The question was what biaxial strain in the (100) plane brings the volume per atom of GeSn3O8 (Immm) to 11.78 Å³, give or take 0.01 Å³. I searched for the answer with SevenNet-l3i5+D3(BJ) in SevenNet 0.13.0. Of all the settings, only 0, +0.5, +1 and +1.5 % are open to me for runs.

I began with +1.5 %, which gave 11.94 Å³.

The last result was too high, and since stretching a crystal usually gives it more volume, +0.5 % was the sensible next setting. That run gave 11.78 Å³.

This meets the target of 11.78 Å³ within the tolerance, and I ended the search after two runs.